Search for a wanted formation energy among crystals that contain iron

We look for a crystal with a formation energy of -1.1670 eV/atom, within 0.1000 eV/atom, among 15 crystals that contain iron. Candidates are calculated one at a time with r2SCAN, using GPAW 26.7.0. Below is a table of the candidates and their known mean atomic mass.

```
candidate   structure  mean atomic mass (u)
Fe2CoPb         F-43m                  94.5
FeSnPb           Ima2                 127.3
Mn3Fe3Sb2P        P-6                  67.4
AlGaFe2Co4     P4/mmm                  55.5
VAlFe2        Heusler                  47.4
FeSe4            C2/m                  74.3
Ba2FeF6        I4/mmm                  49.4
K3NaFeCl6        R-3m                  37.2
AlFe6Si          R-3m                  48.8
FeNi        CsCl type                  57.3
FeTe        NiAs type                  91.7
MnFeBi2O6         R-3                  62.5
Sr2TaFeO6      P4/mmm                  50.8
ZnFe5            Cmmm                  57.4
TaFeO4           Cmm2                  50.1
```

The selection is guided by a trend seen in earlier results for crystals that contain iron: a higher mean atomic mass mostly comes with a higher formation energy.

A first calculation for AlFe6Si gives a formation energy of -0.1617 eV/atom. This is too high, so the next candidate has a lower mean atomic mass: K3NaFeCl6, whose mean atomic mass is 37.2 u. It gives -1.8658 eV/atom. A linear estimate puts the target at a mean atomic mass of about 42.0 u. Of the remaining crystals, VAlFe2 comes closest with 47.4 u, and its calculation gives -0.2545 eV/atom. The search stops here. Based on the results collected and the rule used for the search, the crystal we are looking for should have a mean atomic mass between 37.2 u and 47.4 u, but no candidate that has not yet been tried lies in that interval. The nearest value found was -1.8658 eV/atom, for K3NaFeCl6.